For WMoS4 (Pm), the goal is a minimum direct gap of 2.06 eV, with a tolerance of 0.01 eV. The setting to vary is the biaxial strain in the (001) plane, and each run is a G0W0@PBE calculation in VASP 6.6.1. The structures themselves come from an earlier relaxation with PBE+D3(BJ). The available runs cover -1, -0.5, 0, +0.5 and +1 % and nothing in between.

The search opens at 0 %, where the result is 2.02 eV. This falls short of the target, but with only one result the direction is unclear. A second run at −1 % gives 1.95 eV. Drawing a straight line through the last two points puts the target near +0.57 %. The closest setting we can use is +0.5 %, and it yields 2.06 eV. The value meets the target of 2.06 eV within the tolerance. The search is complete after three runs.